### On the biaxial strain in the (110) plane required for a given minimum direct gap of Rb4ZrSe4 (P-43m)

At what biaxial strain in the (110) plane does the minimum direct gap of Rb4ZrSe4 (P-43m) reach 2.719 eV, to within 0.008 eV? This question is addressed here by calculations with PBE in CP2K. The geometries were not optimised in this step, having previously been relaxed with PBEsol. The set of settings at which calculations were possible is limited to -2, -1, 0, +1 and +2 %.

The first calculation, at 0 %, gives 2.691 eV. This falls below the target. A second calculation, at -1 %, is needed to determine the direction of change, and it gives 2.724 eV.

The result is therefore within the tolerance, and the search concludes. The runs, when interpolated, suggest that the value would equal 2.719 eV exactly at about -0.85 %.